Dependence of the band gap of LiF (rock salt) on share of Li replaced by Na

The aim was to find the share of Li replaced by Na that brings the band gap of LiF (rock salt) to 6.78 eV, within 0.10 eV. The calculations used PW91 in FLEUR. The calculations used structures that had previously been relaxed with PBEsol. The accessible settings are restricted to 0, 33.3, 66.7 and 100 %.

At 0 %, the first calculation gave 9.26 eV. The search began at an extreme setting. That run gave a value above the target. All remaining candidates therefore lie on one side. The next run, at 33.3 %, gives 7.66 eV. The last two runs define a straight line that meets the target at roughly 52 %. The nearest setting we could use was 66.7 %, and it gave 6.83 eV. This meets the tolerance. In total, the search required three runs.